# Dependence of the minimum optical phonon frequency of RhTe2 (CdI2 type) on the biaxial strain in the (0001) plane

For RhTe2 (CdI2 type), the biaxial strain in the (0001) plane is varied until the calculated minimum optical phonon frequency equals 114.3 cm⁻¹ within 0.7 cm⁻¹. All runs use PBEsol in VASP 6.6.1. Calculations are available only at the settings -2.4, -1.2, 0, +1.2 and +2.4 %.

A first calculation at 0 % gives a value of 117.4 cm⁻¹.
This is too high. A single run does not show which way the setting should move, so a second run is made at +2.4 %. It gives 108.7 cm⁻¹.
A straight line through the last two runs reaches the target at about +0.9 %. The nearest available setting is +1.2 %, which gives 113.8 cm⁻¹.
This is close enough to the target of 114.3 cm⁻¹, and the search stops.